## Exercise: searching crystals that contain lanthanum for a wanted minimum direct gap

We have 8 crystals that contain lanthanum. We look for one with a minimum direct gap of 3.7 eV, within 0.1 eV. Each candidate is calculated separately with r2SCAN0, using VASP 6.6.1. All structures were first relaxed. This was done with LDA.

The mean atomic mass of each candidate is already known. It is listed below.

```
candidate      structure  mean atomic mass (u)
LiLa4AgO8           Cmmm                 57.03
Sr2LiLaTi4O12     I4/mmm                 35.23
Ba2LiLaTi4O12     I4/mmm                 40.20
La2ScAlO6         P4/mmm                 44.58
Ca2LiLaTi4O12     I4/mmm                 30.47
LiLa4CuO8           Cmmm                 53.87
LiLa4AuO8           Cmmm                 63.40
LiLaTi4Pb2O12     I4/mmm                 47.19
```

Earlier results for crystals that contain lanthanum show that those with a higher mean atomic mass mostly have a smaller minimum direct gap. We use this to choose the next candidate.

Start with Sr2LiLaTi4O12. Its minimum direct gap is 4.6 eV. The value is above the target. The next candidate should have a higher mean atomic mass. We take LiLa4CuO8, whose mean atomic mass is 53.87 u. The result is 3.8 eV. This crystal meets the target of 3.7 eV. We stop after two runs.